### Finding the biaxial strain in the (0001) plane that gives GaS (P6_3/mmc) the wanted volume per atom

In this exercise, the biaxial strain in the (0001) plane is varied until the volume per atom of GaS (P6_3/mmc) lies within 0.07 Å³ of 22.51 Å³. The volume per atom is calculated with PBE+D3(BJ) in the unnamed code. You may choose from -1.5, 0, +1.5 and +3 %, and no other settings are possible.

We start at 0 % and obtain 21.56 Å³. So far the result is too low, and it is known that stretching a crystal usually gives it more volume. The search therefore continues with +3 % and obtains 22.51 Å³. The target of 22.51 Å³ is now met within the tolerance, and the search is complete.